This search concerned the biaxial strain in the (110) plane needed for Cs2SnI6 (Fm-3m) to reach an in-plane stress of -0.25 GPa, within 0.02 GPa. The in-plane stress was calculated with PBE+D3, using CP2K 2026.2. Runs were possible at -1, -0.5, +0.5 and +1 % and at no intermediate or further settings.

The first value obtained, at +0.5 %, was 0.11 GPa.

At this stage the result was too high. It is known that more stretching needs more tensile stress, so the search moved to -0.5 %. There the value was -0.12 GPa.

A straight line through the last two runs reached the target at about -1.07 %. The nearest available setting was -1 %, which gave -0.24 GPa.

This met the target within the tolerance, which concluded the search.